## Tuning the mean nearest-neighbour distance of BeO (P4_2/mnm) by changing the share of O replaced by S

We searched for the share of O replaced by S at which BeO (P4_2/mnm) had a mean nearest-neighbour distance of 1.935 Å, allowing a deviation of 0.020 Å. All runs used PBEsol in Quantum ESPRESSO 7.5. We could only run calculations at 0, 25, 87.5 and 100 %, so we limited the search to these settings.

We began with a run at 25 %, which gave 1.695 Å. We were below the target and did not yet know the direction, so we tested 0 %. The result was 1.618 Å.

Because the last step went the wrong way, we turned around and tried 87.5 %. The result was 1.946 Å. This met the target of 1.935 Å within the tolerance, so we stopped.